We want to find the biaxial strain in the (0001) plane at which Fe3GeS4O (P-6m2) has a net spin moment per atom of 1.25 μB, to within 0.01 μB, using PBE calculations in GPAW 26.7.0. Calculations are available only at the following settings: -1.2, 0, +1.2 and +2.4 %.

Starting at +1.2 %, the result is 1.28 μB. Since the result is too high and one point says nothing about the trend, we add a run at +2.4 %. It gives 1.30 μB.

The last step went the wrong way, so we go to the other side, to -1.2 %, which gives 1.14 μB. Since the results at -1.2 % and +1.2 % bracket the target, the next run is at 0 %, in between, and it yields 1.25 μB. That is close enough to the target of 1.25 μB, and the search stops.

For reference, all of the runs discussed so far are collected in the following table in the order in which they were made.

```
strain (%)	net moment per atom (μB)
1.2	1.28
2.4	1.30
-1.2	1.14
0	1.25
```